Exercise: screening crystals that contain oxygen by formation energy

Among 10 crystals that contain oxygen, one with a formation energy of -1.116 eV/atom, within 0.050 eV/atom, is to be found. Candidates are calculated one by one with PBE+D3(BJ) in Quantum ESPRESSO 7.5.

Earlier calculations give the volume per atom of each candidate, listed in the table below.

```
candidate            volume per atom (Å³)
Hg2IO (C2/c)                         25.8
PbO (Pbcm)                           19.4
Li2MgO2 (P-3m1)                       8.3
AlGa3Ag4Se4O4 (R3m)                  16.9
H2O (Cmc2_1)                          9.6
LiInO2 (P4/nmm)                      11.5
NaBiO2 (P4mm)                        15.2
AlCuSeO (R3m)                        14.7
GaInO2 (P-6m2)                       14.9
As2Se2O (P4/nmm)                     18.5
```

Earlier calculations on crystals that contain oxygen show that the formation energy mostly increases with the volume per atom. This rule, which we apply only to crystals that contain oxygen, guides the choice.

We start with Hg2IO. The calculation gives -0.405 eV/atom.

Since the value is too high, we look for a smaller volume per atom. PbO, at 19.4 Å³, gives -1.133 eV/atom.

The result fits the target of -1.116 eV/atom, so this is the crystal we wanted. In all, the search took two runs.